## The minimum optical phonon frequency of crystals of space group I4_1/amd that contain oxygen and a search for a set value

We search 8 crystals of space group I4_1/amd that contain oxygen for a minimum optical phonon frequency of 94.01 cm⁻¹, allowing 2.00 cm⁻¹. One candidate at a time is calculated with PBE in the unnamed code. Earlier calculations give the volume per atom of each candidate:

<table>
<tr><th>candidate</th><th>volume per atom (Å³)</th></tr>
<tr><td>HfTiO4</td><td>12.4</td></tr>
<tr><td>ScPO4</td><td>10.8</td></tr>
<tr><td>MgWO4</td><td>13.2</td></tr>
<tr><td>Mn2AlO4</td><td>10.6</td></tr>
<tr><td>YPO4</td><td>12.3</td></tr>
<tr><td>NaLaO2</td><td>16.7</td></tr>
<tr><td>LaPO4</td><td>14.1</td></tr>
<tr><td>SiO2</td><td>8.8</td></tr>
</table>

The choice of candidate rests on a trend from earlier results for crystals of space group I4_1/amd that contain oxygen. Those with a larger volume per atom mostly show a lower minimum optical phonon frequency.

For the first candidate, MgWO4, the result is 44.93 cm⁻¹. Below the target: the next choice is YPO4, with a smaller volume per atom of 12.3 Å³, giving 119.72 cm⁻¹. Linear estimate for the volume per atom: about 12.6 Å³. The nearest remaining candidate, HfTiO4 at 12.4 Å³, gives 94.65 cm⁻¹. That meets the tolerance. The search ends here after three runs.